Using HSE06@PBE in GPAW, we calculate the ionisation energy of 13 films that contain selenium one at a time until one reaches 4.851 eV, within 0.070 eV. All calculations start from crystal structures that were first relaxed with LDA. As a starting point, the following table gives the band gap of each candidate, taken from earlier calculations.

| candidate | crystal structure | film | band gap (eV) |
|---|---|---|---|
| PdPtSe2S2(010) | P2_1/c | 5.6 Å | 0.6 |
| Zn2TeSe(11-20) | P3m1 | 4.1 Å | 3.7 |
| Zn3SeS2(100) | Imm2 | 5.7 Å | 3.3 |
| Pb2SeS(11-20) | R3m | 4.2 Å | 2.2 |
| Zn2CdSe3(11-20) | P3m1 | 8.1 Å | 2.7 |
| K2Se3(110) | Cmc2_1 | 17.9 Å | 1.6 |
| LiSbSe2(010) | Cm | 5.6 Å | 0.5 |
| GaTlSe2(100) | I4/mcm | 11.7 Å | 1.0 |
| Si5Se2O8(001) | – | 9 Å, Se at the surface | 3.5 |
| Pb3TeSeS(11-20) | P3m1 | 8.6 Å | 1.5 |
| ZnCdSe2(11-20) | R3m | 4.1 Å | 3.0 |
| PbSe(110) | rock salt | 13.1 Å | 1.1 |
| K2Se(111) | antifluorite | 12.9 Å | 2.9 |

Within films that contain selenium, earlier results link a larger band gap to a higher ionisation energy in most cases, which offers a guide for the search.

1. A first calculation on Zn3SeS2(100) yields 6.590 eV.
2. Since the value is too high, we move to a crystal with a smaller band gap, namely PbSe(110) at 1.1 eV. Its result is 4.813 eV.

That crystal meets the target within the tolerance, so the search concludes here, having taken two runs.